# Minimum direct gap as a criterion for choosing among crystals of three elements

Calculations with PBE0@PBE in GPAW 26.7.0 are made, one candidate after another, to find which of 15 crystals of three elements reaches a minimum direct gap of 5.3 eV within 0.2 eV. Structural relaxation preceded these calculations and was carried out with r2SCAN.

As a guide, the table below gives the mean atomic mass, which is known for every candidate:

| candidate | structure | mean atomic mass (u) |
|---|---|---|
| InPS4 | I-4 | 46 |
| HfSnO4 | P2_1/c | 60 |
| Al2SiO5 | Cmcm | 20 |
| Na2PtH6 | Fm-3m | 27 |
| B5Sb3As2 | Imm2 | 57 |
| Sr3Si2P4 | C2/c | 49 |
| Na3YCl6 | Fm-3m | 37 |
| MgHf2O5 | Cmcm | 58 |
| NaInSe2 | R-3m | 74 |
| Na3BrCl2 | I4/mmm | 37 |
| Zr7N4O8 | P-1 | 43 |
| MgZnO2 | R-3m | 30 |
| AlIn3N4 | Pm | 53 |
| SrCN2 | R-3m | 32 |
| ZrSiO4 | R-3m | 31 |

Among crystals of three elements, a higher mean atomic mass has generally gone together with a smaller minimum direct gap in earlier results, and the search makes use of this.

The first candidate is MgHf2O5, for which the minimum direct gap comes out as 7.3 eV. Being too high, this result points to a crystal with a higher mean atomic mass. The choice falls on NaInSe2 (74 u), which yields 2.7 eV. A straight line through the last two results places the target at a mean atomic mass of about 65 u. Of the remaining candidates, HfSnO4 comes nearest (60 u), and it gives 5.1 eV. The search thus ends with this crystal, whose value matches the target of 5.3 eV within the tolerance.